## Longitudinal speed of sound among crystals that contain potassium

Target: a longitudinal speed of sound of 4.5 km/s, within 0.1 km/s. Candidates: 11 crystals that contain potassium. Method: PBEsol in GPAW, one calculation at a time.

We start from known values. Earlier calculations give the following mean nearest-neighbour distance for the candidates:

\begin{tabular}{lr}
\hline
candidate & mean nearest-neighbour distance (Å) \\
\hline
CsKSe (half-Heusler) & 3.466 \\
K2CuPCl6 (Fm-3m) & 2.617 \\
KNaCl2 (P4/mmm) & 2.980 \\
KAlSi (half-Heusler) & 2.882 \\
KTaSe3 (cubic perovskite) & 2.734 \\
KNa3H4 (Pm-3m) & 2.520 \\
RbKS (P4/nmm) & 3.135 \\
KLiZnTe2 (I-4m2) & 2.902 \\
K2CuAsCl6 (Fm-3m) & 2.647 \\
K2MgH2F2 (I4/mmm) & 2.214 \\
K2Ca2SbAs (P4mm) & 3.127 \\
\hline
\end{tabular}

In crystals that contain potassium, the longitudinal speed of sound is mostly lower where the mean nearest-neighbour distance is larger. Earlier results show this, and we use it to choose. The search begins with K2CuPCl6, whose longitudinal speed of sound is 4.7 km/s. Too high. Next comes a crystal with a larger mean nearest-neighbour distance, K2CuAsCl6 (2.647 Å). Result: 4.5 km/s. The tolerance is met, so this is the crystal we wanted.